Finding the biaxial strain in the (10-10) plane that gives LiMg (WC type) the required strain normal to the plane

The question is at which biaxial strain in the (10-10) plane the strain normal to the plane of LiMg (WC type) reaches 0.42 %, within 0.20 %. We answer it with PBEsol calculations in GPAW. For this question, the choice is limited to -1.5, -0.75, +0.75 and +1.5 %, since those are the only settings at which runs are possible.

We start at +0.75 %. This gives −0.75 %.

The current value is too low, and a crystal that is stretched in a plane usually gets thinner across it. This points to −0.75 % as the next setting. The run gives 0.52 %.

That result is close enough to the target, and the search ends.